## Which of the crystals that contain phosphorus has the wanted minimum optical phonon frequency

Which of these 11 crystals that contain phosphorus comes to a minimum optical phonon frequency of 128.3 cm⁻¹, within 4.0 cm⁻¹? Each is calculated in turn with PBE using VASP 6.6.1.

For each candidate, the mean nearest-neighbour distance is already known from previous calculations:

| candidate | mean nearest-neighbour distance (Å) |
|---|---|
| Al5P4N (Imm2) | 2.20 |
| In3SbP2 (P3m1) | 2.62 |
| AlBSbP (R3m) | 2.16 |
| InAgPCl (P3m1) | 2.50 |
| K4BeP2 (R-3m) | 2.75 |
| GaIn2SbP2 (P3m1) | 2.58 |
| Al4SbAsP2 (P-42m) | 2.46 |
| RuAsP (Pmn2_1) | 2.36 |
| In6Sb5P (P-3m1) | 2.99 |
| Co2P (antifluorite) | 2.23 |
| ReMoP2 (P-3m1) | 2.45 |

Earlier results for crystals that contain phosphorus show that those with a larger mean nearest-neighbour distance mostly have a lower minimum optical phonon frequency. This guides the choice among the candidates. First comes Al4SbAsP2, whose minimum optical phonon frequency is 87.0 cm⁻¹. The last value is too low. A smaller mean nearest-neighbour distance points to Co2P, at 2.23 Å, which gives 295.7 cm⁻¹. Based on a straight line through the last two values, the target lies at a mean nearest-neighbour distance of approximately 2.41 Å. The closest candidate not yet calculated is ReMoP2, at 2.45 Å, and its result is 84.4 cm⁻¹. A straight line through the last two results puts the target at a mean nearest-neighbour distance of about 2.40 Å. Of the remaining candidates, RuAsP comes nearest, with 2.36 Å, and it gives 129.2 cm⁻¹. That settles the search: this crystal is the one wanted.